**Search over biaxial strain in the (001) plane for a target in-plane stress in Mg7SiN6 (Ibam)**

We search for the biaxial strain in the (001) plane at which the in-plane stress of Mg7SiN6 (Ibam) reaches 3.51 GPa within 0.40 GPa, computing each run with PBE in VASP 6.6.1. We restrict the calculations to the settings -1.6, -0.8, +0.8 and +1.6 %, since the setup admits no others.

Starting at -1.6 %, we find -4.01 GPa. So far the value is too low. We know that more stretching needs more tensile stress. The next run therefore uses -0.8 % and returns -1.98 GPa. A straight line through the last two runs reaches the target at about +1.36 %. The nearest available setting is +1.6 %, and it gives 3.78 GPa. This lies within the tolerance, and the search ends after three runs.